To find the biaxial strain in the (0001) plane at which the in-plane stress of In4AsP3 (R3m) is 1.23 GPa, within 0.30 GPa, I ran a series of calculations with PET-OMAD-S in UPET. Bear in mind that the calculations can be set up at -2, -1, +1 and +2 % and at no other settings.

The first setting was -1 %, with a result of -1.35 GPa. The value so far was too low, and since more stretching needs more tensile stress, the next setting had to lie on the side that corrects this. I chose +1 %, which gave 1.25 GPa. Since this lies within the tolerance, the search was complete after two runs.